Which of the crystals that contain aluminium has the wanted maximum zone-centre phonon frequency without LO shift

Our goal is a maximum zone-centre phonon frequency without LO shift of 446.4 cm⁻¹, within 10.0 cm⁻¹, among 11 crystals that contain aluminium. We run PET-OMat-S+D3(BJ) in UPET on one candidate at a time. For each candidate, the bulk modulus is known from previous calculations:

| candidate | bulk modulus (GPa) |
|---|---|
| Al4AsP3 (Amm2) | 84 |
| Al8Se5S3 (P3m1) | 31 |
| Al2Ga2BP5 (R3m) | 95 |
| AlGaIn3Sb5 (Cm) | 45 |
| ScAlIn2N4 (R3m) | 194 |
| Al12BiSb2As3P6 (P1) | 71 |
| Al4GaP5 (R3m) | 87 |
| AlGa2SbAs2 (I-4m2) | 62 |
| Al3Ga2As3P2 (Imm2) | 76 |
| Al2InAs2N (I-4m2) | 86 |
| Al5AsP4 (Imm2) | 85 |

We can use a trend from earlier results here. For crystals that contain aluminium, those with a higher bulk modulus mostly also have a higher maximum zone-centre phonon frequency without LO shift.

First we calculate Al4AsP3 and get 434.4 cm⁻¹.

Since the result is too low, the next candidate should have a higher bulk modulus. We take Al4GaP5 (87 GPa) and get 480.7 cm⁻¹.

Since the result is too high, the next candidate should have a lower bulk modulus. We take Al5AsP4 (85 GPa) and get 453.9 cm⁻¹.

This is the one we were looking for, found after three runs.